Which of 8 crystals of space group R3m has a formation energy of -0.1671 eV/atom, within 0.0200 eV/atom? We calculate the formation energy for one candidate at a time, using PBEsol in the unnamed code. The table below lists the volume per atom of each candidate. These values come from earlier calculations.

| candidate | volume per atom (Å³) |
|---|---|
| InCuTe2 | 29.4 |
| Al2GaIn2As5 | 24.9 |
| TaWC | 12.9 |
| Zn3GaInO6 | 11.7 |
| Al5NiRu | 14.4 |
| VWCO | 10.2 |
| Al3GaSb3P | 26.6 |
| TaCu3SeS3 | 20.5 |

The choice was guided by earlier results for crystals of space group R3m. In that group, those with a larger volume per atom mostly have a higher formation energy. For Zn3GaInO6, the first candidate, we get -1.6179 eV/atom. Since the result is too low, we look for a larger volume per atom. InCuTe2 has 29.4 Å³. Its result is -0.1768 eV/atom. This result is within the tolerance, so the search is over. This is the crystal we wanted.